Targeting a given mean nearest-neighbour distance within crystals of space group Pm

Which of 12 crystals of space group Pm has a mean nearest-neighbour distance of 2.556 Å within 0.050 Å? To answer this, the mean nearest-neighbour distance was calculated candidate by candidate using PET-MAD-S 1.6 in UPET.

For all candidates, the mean atomic mass is already known and is given in the following table.

| candidate | mean atomic mass (u) |
|---|---|
| Cs2SnPbBr3Cl3 | 94 |
| HfSi3GeSnN8 | 40 |
| HfTi2TaSi8 | 57 |
| TiWMo2Ge8 | 84 |
| Zn6Be4Te6Se3S | 73 |
| ZrSi2N4 | 29 |
| Pd3PtGe4 | 101 |
| Zn7HgSe4S4 | 69 |
| GaInSbAs | 95 |
| Pt2SiGe | 123 |
| PdPt3Si2Ge2 | 112 |
| CsRb3Ba4I12 | 123 |

Within crystals of space group Pm, earlier results link a higher mean atomic mass to a larger mean nearest-neighbour distance in most cases. The candidates were chosen on this basis.

1. For HfSi3GeSnN8, the first candidate, the calculated mean nearest-neighbour distance is 1.795 Å.
2. The result is too low. The next candidate, Cs2SnPbBr3Cl3, has a higher mean atomic mass (94 u) and gives 3.009 Å.
3. The linear estimate from the last two results is a mean atomic mass of about 74 u. The closest remaining candidate is Zn6Be4Te6Se3S, with 73 u, and it yields 2.396 Å.
4. A straight line through the last two points reaches the target at a mean atomic mass of about 78 u. Among the candidates not yet calculated, TiWMo2Ge8 (84 u) is closest and yields 2.595 Å.

This crystal meets the criterion, and the search stops here.